Among 8 crystals of space group Pmc2_1 that contain copper, I look for one with a lattice parameter a of 4.050 Å, within 0.030 Å, calculating one candidate at a time with PBE in VASP. I start from the known mean atomic mass of the candidates, listed here.

\begin{tabular}{lr}
\hline
candidate & mean atomic mass (u) \\
\hline
ZnCuO2 & 40.2 \\
ZnCuSe2 & 71.7 \\
TaNbCu2S6 & 59.3 \\
Cu2IBr & 83.5 \\
Fe3CuSbP & 64.0 \\
ZnCuTe2 & 96.0 \\
Cu2ICl & 72.4 \\
ZnCuS2 & 48.3 \\
\hline
\end{tabular}

Earlier results for crystals of space group Pmc2_1 that contain copper show that those with a higher mean atomic mass mostly have a larger lattice parameter a, and I use that to guide the choice.

I start with Cu2IBr, which gives 4.189 Å.

Too high, so I move to a lower mean atomic mass. Cu2ICl has 72.4 u and comes out at 4.106 Å.

A linear estimate places the target at a mean atomic mass near 64.9 u. Among the remaining crystals, Fe3CuSbP with 64.0 u is closest. It gives 3.663 Å.

Going by a straight line through the last two results, the target lies near a mean atomic mass of 71.3 u. The closest remaining candidate is ZnCuSe2, at 71.7 u, which gives 3.923 Å.

I have no untried candidate left in the range that matters. The data and the search rule put the mean atomic mass of the wanted crystal between 71.7 u and 72.4 u, yet every remaining crystal lies outside that window. Cu2ICl comes closest with 4.106 Å.